We determine the strain along [0001] under uniaxial stress at which HfTi3P3C (R3m) attains a volume per atom of 14.50 Å³ to within 0.01 Å³, using PBE in Quantum ESPRESSO 7.5. No setting other than -4.5, -3, -1.5 and 0 % can be sampled.

Starting from 0 %, the calculation gives 14.73 Å³. -1.5 % is chosen next because the value is too high and stretching a crystal usually gives it more volume. This run gives 14.65 Å³. From a straight line through the last two runs, the target lies near -4.3 %. Running at the nearest setting, -4.5 %, yields 14.50 Å³. This lies within the tolerance, and the search ends after three runs.